We want to find the pressure at which Ga4InAs5 (R3m) has a mean nearest-neighbour distance of 2.39 Å, give or take 0.01 Å. The runs use PBEsol in the unnamed plane-wave code. Only the settings 0, 2, 4 and 8 GPa can be computed, and the search is restricted to these values.

The first run, at 4 GPa, gives 2.42 Å.

The result so far is too high, and pressure usually brings the atoms closer together. On that basis the search continues with 8 GPa, which returns 2.39 Å.

This is within the tolerance, so the search ends here.